We want to find the biaxial strain in its plane at which the work function of TaWTe4 (single layer) reaches 4.974 eV, within 0.007 eV. We answer this with calculations using LDA+SOC in GPAW. The crystal structures were relaxed with PBEsol before these calculations. The runs are limited to -2, -1, 0, +1 and +2 %.

We begin with a run at -1 %. It gives 5.030 eV. The result is too high. One run is not enough to show the direction. So we also run at 0 %, which gives 5.072 eV. From the last two runs, a straight line puts the target near -2.3 %. We use -2 %, which is nearest. This gives 4.971 eV. That is close enough to the target of 4.974 eV. The search stops here.